Among 11 crystals that contain aluminium, we look for a formation energy of -0.7036 eV/atom, within 0.0700 eV/atom, by computing one candidate at a time with SCAN in VASP. All candidates come with a known mean atomic mass, given in the following table.

| candidate | structure | mean atomic mass (u) |
|---|---|---|
| AlInSe3 | Cm | 75.7 |
| Al3Sb2As | I-4m2 | 66.6 |
| Al4SbAs2P | Pm | 51.3 |
| AlNi | CsCl type | 42.8 |
| KAlF4 | I-4m2 | 23.7 |
| Nb6AlSn | Pm-3 | 87.9 |
| GaAlN2 | R-3m | 31.2 |
| Sc3Al3Ga2Ru | P-62m | 50.7 |
| Zr3Al2W3C4 | P3m1 | 77.3 |
| Li2AlRhO4 | P-3m1 | 26.0 |
| AlGa2In2P5 | R3m | 55.1 |

We select candidates using earlier results for crystals that contain aluminium, in which a higher mean atomic mass mostly accompanies a higher formation energy.

The first candidate is GaAlN2, whose formation energy comes out at -0.8285 eV/atom. Since the result is too low, the next candidate has a higher mean atomic mass. AlNi (42.8 u) gives -0.7860 eV/atom. A straight line through the last two results puts the target at a mean atomic mass of about 65.3 u. Of the remaining candidates, Al3Sb2As comes closest (66.6 u) and gives -0.3067 eV/atom. From a straight line through the two most recent results, the target corresponds to a mean atomic mass of about 46.9 u. The closest remaining crystal is Sc3Al3Ga2Ru (50.7 u), with a result of -0.7649 eV/atom. With this result inside the tolerance, the search identifies this crystal and concludes after four runs.